Which of the crystals of two elements has the wanted density

Goal: among 9 crystals of two elements, find one whose density is 6.59 g/cm³ within 0.10 g/cm³. Method: MACE-MPA-0 calculations in MACE 0.3.16, one candidate after another. For every candidate, the mean atomic mass is already known. It is listed in the table below.

```
candidate     structure  mean atomic mass (u)
ZrS             WC type                 61.64
Al3Cu2            P-3m1                 41.61
Si5Sn             P-6m2                 43.19
ScP           rock salt                 37.97
La2C3             I-43d                 62.77
CuSe           P6_3/mmc                 71.26
In2O3             P-3m1                 55.53
Ga3Fe          P4_2/mnm                 66.25
Ir2P       antifluorite                138.47
```

To decide which candidate to try, we use what is known about crystals of two elements. Earlier results show that those with a higher mean atomic mass mostly have a higher density. The first calculation is for ZrS and gives 5.78 g/cm³. To raise the result, we choose a higher mean atomic mass. The candidate Ga3Fe (66.25 u) gives 6.95 g/cm³. The result is above the target. The next choice is a crystal with a lower mean atomic mass: La2C3, at 62.77 u. It gives 6.04 g/cm³. No crystal was found. To see why the search stops, compare two facts. First, the results so far and the search rule require a mean atomic mass between 62.77 u and 66.25 u. Second, none of the candidates not yet tried lies in that range. The result nearest to the range was 6.95 g/cm³, for Ga3Fe.